At which biaxial strain in the (0001) plane does HfSnSe3S (P3m1) reach an in-plane stress of 1.36 GPa, within 0.30 GPa? This is determined by calculations with MACE-MPA-0+D3(BJ) in MACE 0.3.16. Runs exist for -2, -1, +1 and +2 % only. Other settings are not covered.

The first run, at −1 %, gives −1.37 GPa.
+2 % is chosen next. The value so far is too low, and more stretching needs more tensile stress. The run with +2 % gives 2.38 GPa.
From the last two points, a straight line predicts the target at about +1.2 %. Running at +1 %, the nearest available value, gives 1.25 GPa.
This is within the tolerance, and the search ends.